Finding the biaxial strain in the (001) plane at which B2PN (P-4m2) reaches a target lattice thermal conductivity at 300 K

We sought the biaxial strain in the (001) plane at which the lattice thermal conductivity at 300 K of B2PN (P-4m2) reaches 52.95 W/(m K), within 3.00 W/(m K), using PET-OMat-S calculations in UPET 0.3.1. Only the settings 0, +0.8, +1.6 and +2.4 % are accessible in the present set of runs.

Starting from 0 %, we obtain 94.50 W/(m K). +1.6 % was tried next, because the first run, made at the end of the range of settings, gave a value that was too high and left candidates on one side only. It gave 53.56 W/(m K). Since this result is within the tolerance, no further runs were needed. In total, the search took two runs.